# Finding a target in-plane stress for Ca3Hf3Cd2C2 (P-4m2) by varying the biaxial strain in the (001) plane

At which biaxial strain in the (001) plane does the in-plane stress of Ca3Hf3Cd2C2 (P-4m2) reach 2.42 GPa, within 0.50 GPa? We answer this with calculations using r2SCAN in VASP 6.6.1. Runs are available at -3, -1.5, +1.5 and +3 % and at no other settings.

Our starting point is −1.5 %, which gives −2.51 GPa. Our current value is too low. Because more stretching needs more tensile stress, the next run uses +3 %, and the result is 4.35 GPa. From a linear estimate through the last two runs we get about +1.7 %, so we run at the nearest available setting, +1.5 %. It gives 2.29 GPa. That result is close enough to 2.42 GPa, and we can stop.

The table below lists every run described above, in the order in which it was made.

```json
[
  {"strain (%)": -1.5, "in-plane stress (GPa)": -2.51},
  {"strain (%)": 3, "in-plane stress (GPa)": 4.35},
  {"strain (%)": 1.5, "in-plane stress (GPa)": 2.29}
]
```